Finding a target mean nearest-neighbour distance among crystals of two elements

Our goal is a mean nearest-neighbour distance of 3.01 Å, within 0.03 Å, among 9 crystals of two elements. We compute the mean nearest-neighbour distance of one candidate after another with CHGNet 0.3.0 in the chgnet package.

Below we list the mean atomic mass of the candidates, known beforehand.

\begin{tabular}{lrr}
\hline
candidate & structure & mean atomic mass (u) \\
\hline
TaB2 & P6/mmm & 68 \\
NiSi & P4/mmm & 43 \\
GeTe & NiAs type & 100 \\
AlP & wurtzite & 29 \\
CoSn & NiAs type & 89 \\
Ni3Pd & P4/mmm & 71 \\
ZnSe & wurtzite & 72 \\
CaHg & CsCl type & 120 \\
GeC & rock salt & 42 \\
\hline
\end{tabular}

Among crystals of two elements, a higher mean atomic mass mostly goes with a larger mean nearest-neighbour distance, according to earlier results. This guides our next pick.

First we calculate GeC, which gives a mean nearest-neighbour distance of 2.18 Å. The value is too low. Next comes CoSn, whose mean atomic mass of 89 u is higher, and it gives 2.53 Å. Since the value lies below the target, we move to a higher mean atomic mass and take CaHg, at 120 u. It yields 3.31 Å. The last two results, on a straight line, place the target at a mean atomic mass near 108 u. GeTe lies closest with 100 u and gives 3.02 Å. So this is the crystal we want. The search takes four runs in total.